Finding the biaxial strain in the (0001) plane at which Al2PN (R3m) reaches a target mean nearest-neighbour distance

Calculations with vdW-DF-C09 in SIESTA determine at which biaxial strain in the (0001) plane the mean nearest-neighbour distance of Al2PN (R3m) reaches 2.039 Å within 0.001 Å. The accessible settings are limited to -2.4, -1.6, -0.8 and 0 %.

We start at 0 %, which gives 2.043 Å. The value so far is too high. Since stretching a crystal usually moves its atoms apart, the next setting is -1.6 %, which gives 2.033 Å. From a straight line through the last two results, the target lies at about -0.64 %. We run at -0.8 %, the nearest setting available, and obtain 2.038 Å. This is within tolerance of the target, and the search ends.